A worked example: setting the band gap of HgGeS (P3m1) through the biaxial strain in the (0001) plane

This section shows how the biaxial strain in the (0001) plane needed for a band gap of 0.348 eV in HgGeS (P3m1) can be found by calculation. We accept a deviation of 0.020 eV and use rVV10 in the unnamed plane-wave code. The calculations can be carried out only at the following settings: -1.2, 0, +1.2 and +2.4 %.

The first run, at 0 %, gives 0.455 eV. We are above the target, and from one result we cannot yet tell the direction. We therefore calculate at +1.2 % as well, with the result 0.349 eV. With this result the target is met within the tolerance. In total the search required two runs.